The aim is to find the strain along [001] under uniaxial stress at which the transverse strain of Ge3SnO8 (P2) reaches -0.6 %, within 0.1 %. Calculations with optB88-vdW in CP2K 2026.2 are used to answer this. Calculations are available only at the settings -2, -1, +1 and +2 %.

The initial run is made at -1 % and gives 0.3 %.

The value so far is too high. Since a crystal that is stretched in one direction usually shrinks across it, the next run used +2 %, which gave -0.6 %. This is close enough to the target of -0.6 %, and the search stops.